Search for the biaxial strain in the (0001) plane at which BaSr2Ti3O9 (P-3m1) reaches a target band gap

This section describes a search for the biaxial strain in the (0001) plane that brings the band gap of BaSr2Ti3O9 (P-3m1) to 2.763 eV, with a tolerance of 0.003 eV. All runs use mBJ in VASP. The crystal structures used here had been relaxed beforehand with r2SCAN. Calculations can be performed only at -0.5, 0, +0.5 and +1 %.

At 0 %, a value of 2.757 eV is obtained in the first run. The value obtained so far lies below the target. To determine the direction in which to proceed, a run at +0.5 % is added, and 2.716 eV is obtained.

To reverse the last change, which led away from the target, the next run is placed at -0.5 %. The result is 2.765 eV. This is within the tolerance around the target of 2.763 eV, and the search is ended after three runs. For a result of exactly 2.763 eV, interpolation between the runs gives a setting of approximately -0.375 %.